This example asks at which biaxial strain in the (001) plane the density of SrAg2Si2 (I4/mmm) equals 6.18 g/cm³, to within 0.01 g/cm³. We answer it by calculations in UPET 0.3.1 with PET-OMAD-S. Calculations are available only at the following settings: -2, -1, 0, +1 and +2 %.

Our starting point is +1 %, which gives 6.04 g/cm³.

The value so far is too low. Since stretching a crystal usually lowers its density, the next setting should lie on the side this indicates, so we try -1 %. It gives 6.18 g/cm³. This is within the tolerance of the target, so the search ends here.